Among 10 bromine-doped crystals, which has a substitution energy of -0.4 eV, within 0.1 eV? To find out, we calculated the substitution energy of one candidate at a time with PBE in Quantum ESPRESSO. For each candidate, the distance to the site's neighbours is already known from earlier calculations, as listed below.

| candidate | crystal structure | defect | mean distance to neighbours (Å) |
|---|---|---|---|
| LaCl3 | P6_3/m | Br-doped, cell of 24 atoms | 3.3932 |
| BaCd2TeC | P3m1 | Br-doped, cell of 30 atoms | 3.4027 |
| Zn3Cd2SeS4 | R3m | Br-doped, cell of 30 atoms | 2.7540 |
| Mg2TeSe | P-4m2 | Br-doped, cell of 32 atoms | 2.8194 |
| KNbSe2 | P6_3/mmc | Br-doped, −2% biaxial strain in the (0001) plane, cell of 32 atoms | 2.7362 |
| CdS | wurtzite | Br-doped, +0.75% biaxial strain in the (0001) plane, cell of 36 atoms | 2.9138 |
| Cd4Se3S | P-43m | Br-doped, cell of 32 atoms | 2.9614 |
| Zn4TeS3 | P-43m | Br-doped, cell of 32 atoms | 2.7094 |
| RbI | rock salt | Br-doped, cell of 32 atoms | 3.6253 |
| Cd6Se5S | Cm | Br-doped, cell of 36 atoms | 2.9531 |

Earlier results for bromine-doped crystals show that those with a larger distance to the site's neighbours mostly have a lower substitution energy. We use this to guide the choice of candidates. Starting with Br-doped LaCl3, we obtain a substitution energy of 0.5 eV. Since the result is too high, we moved to a larger distance to the site's neighbours and calculated Br-doped RbI (3.6253 Å), obtaining -0.4 eV. This crystal therefore meets the requirement, and no further candidates need to be calculated.